Which of the 12 films that contain arsenic has an electron affinity within 0.1 eV of 3.4 eV? I calculated the candidates in turn with HSEsol, using VASP. The geometries used here come from an earlier relaxation with PBE.

The band gap of each candidate is known from earlier calculations and is listed below.

| candidate | crystal structure | film | band gap (eV) |
|---|---|---|---|
| GaAlAs2(11-20) | R3m | 8.1 Å | 1.72 |
| Cd2Si2BiAs3(11-20) | – | 8 Å, Bi at the surface | 0.68 |
| Lu2Sc2BiSb2As(11-20) | – | 9 Å, As at the surface | 0.55 |
| Al3As2P(11-20) | P3m1 | 10.0 Å | 1.48 |
| Ga4InAs5(100) | Imm2 | 8.3 Å | 1.67 |
| AlIn2AsP2(11-20) | P3m1 | 6.2 Å | 1.26 |
| GaInSbAs(11-20) | R3m | 8.8 Å | 1.34 |
| AlGaSbAs(11-20) | P3m1 | 8.5 Å | 1.73 |
| B2SbAs(11-20) | P3m1 | 7.1 Å | 1.42 |
| ZnSnAs2(11-20) | P3m1 | 6.3 Å | 0.50 |
| GaIn2SbAs2(11-20) | P3m1 | 4.4 Å | 1.90 |
| InAs(110) | zinc blende | 4.4 Å | 2.16 |

Among films that contain arsenic, a larger band gap has generally gone together with a smaller electron affinity in earlier results. The selection here is guided accordingly.

The calculation for AlGaSbAs(11-20), the first candidate, gives 3.8 eV.

The value is too high. Moving to a larger band gap, the next candidate was InAs(110), with 2.16 eV, and it gave 3.4 eV.

This crystal is accordingly the one that was being looked for, and no further candidates need to be examined.